# Share of Cu replaced by Zn needed for the target volume per atom of CaCu5 (P6/mmm)

At which share of Cu replaced by Zn does the volume per atom of CaCu5 (P6/mmm) come to 16.8 Å³, within 0.1 Å³? We answer this with MACE-MPA-0 calculations in MACE. At present, runs can be done only at 0, 20, 60, 80 and 100 %.

Starting at 100 % gives 17.7 Å³. Since the first run, at an extreme setting, came out too high, settings on only one side are left. Next: 80 %, giving 17.3 Å³. A linear estimate from the last two runs puts the target near 55 %. We run at 60 %, the closest available setting, and get 16.8 Å³. The result meets the target of 16.8 Å³ within tolerance, and the search is complete.